The task here is to find, among 10 crystals of three elements, a crystal whose effective electron mass is 0.461 mₑ within 0.020 mₑ. Each candidate is calculated in turn with PBE in CP2K 2026.2. The table below lists the minimum direct gap of each candidate, as known from earlier calculations.

```
candidate                 minimum direct gap (eV)
LuGa3O6 (Cm)                                  2.1
LuYO3 (R-3c)                                  3.1
Al4GaAs5 (Imm2)                               1.4
Pb5Te2S3 (R-3m)                               0.6
YAlO3 (cubic perovskite)                      3.5
Na4LiF5 (I4/mmm)                              6.0
Zn3Cd4S7 (Imm2)                               1.2
TiGeO4 (Pmmm)                                 1.2
GeSn3O8 (P2/m)                                0.4
Ca2ClF3 (R3m)                                 5.8
```

We know from earlier results that, within crystals of three elements, a larger minimum direct gap usually comes with a larger effective electron mass, and we let this guide the choice. Starting with Zn3Cd4S7, we obtain an effective electron mass of 0.136 mₑ. Too low. Following the rule of thumb, we move to a larger minimum direct gap and calculate YAlO3 (3.5 eV), which gives 0.458 mₑ. This value lies within the tolerance of the target, so this crystal is the one we were looking for.